## Finding the biaxial strain in the (001) plane that gives TiAg (P4/nmm) a chosen density

The task: find the biaxial strain in the (001) plane at which TiAg (P4/nmm) has a density of 7.25 g/cm³, to within 0.01 g/cm³. We compute with EAM in LAMMPS. Runs are possible at -0.75, 0, +0.75 and +1.5 %, and at no other setting.

We start at 0 % and obtain 7.31 g/cm³. The current result is too high. We use the fact that stretching a crystal usually lowers its density and choose +1.5 % as the next setting. This run gives 7.25 g/cm³. That is close enough to the target 7.25 g/cm³, and the search ends. It takes two runs in total.